In this exercise we ask at which thickness of a film with (010) faces the surface energy of NbAlO4 (Pnc2) reaches 1.884 J/m², within 0.002 J/m². We answer it with PBEsol calculations in the unnamed code. Only the settings 4.6, 6.9, 9.2 and 11.5 Å are open to us, so we work with these.

The first run, at 6.9 Å, gives 1.810 J/m². That is too low. From one run we cannot tell which way to go, so we try 11.5 Å next. It gives 1.883 J/m². We are within the tolerance now, and the search stops.